## Selecting from crystals that contain gallium by formation energy

Using SCAN in VASP 6.6.1, we calculate the formation energy of 12 crystals that contain gallium one after the other until one reaches −0.2591 eV/atom within 0.0400 eV/atom. For each candidate, the volume per atom is already known from previous calculations. The table collects these values.

| candidate | structure | volume per atom (Å³) |
|---|---|---|
| GaInSbN | R3m | 21.6 |
| KAl2Ga | F-43m | 21.8 |
| GaTlSb2 | P4/mmm | 26.5 |
| GaAgTe2 | I-42d | 30.2 |
| AlGa2SbAs2 | P3m1 | 24.9 |
| GaAlP2 | R3m | 20.3 |
| GaIn3As4 | P-43m | 26.7 |
| Sc3GaC | Pm-3m | 17.9 |
| AlGa2In2P5 | R3m | 22.3 |
| AlGaInP3 | Imm2 | 21.9 |
| YScGa2N4 | I-4 | 13.7 |
| GaB2PN2 | P3m1 | 9.7 |

The choice of candidates draws on earlier results for crystals that contain gallium: within this group, a higher formation energy mostly accompanies a larger volume per atom.

The search starts with GaIn3As4. Its formation energy is −0.3219 eV/atom. We are below the target and move to GaAgTe2, whose volume per atom of 30.2 Å³ is larger. This gives −0.2740 eV/atom. This crystal matches the target −0.2591 eV/atom and ends the search after two runs.